Here we search for the biaxial strain in the (001) plane at which the in-plane stress of Co3SnC (Pm-3m) equals 5.1 GPa to within 1.0 GPa, using WC in SIESTA. We can only run the calculation at -2.4, -1.2, +1.2 and +2.4 %.

We start at +2.4 %, which gives 9.2 GPa. With the value too high at this point, the physics helps: more stretching needs more tensile stress. Following that, the next setting is -1.2 %, which gave -5.2 GPa.

A linear estimate based on the last two runs gives about +1.4 %. The closest available choice is +1.2 %, which yields 4.6 GPa. This is close enough to the target of 5.1 GPa, and the search ends after three runs.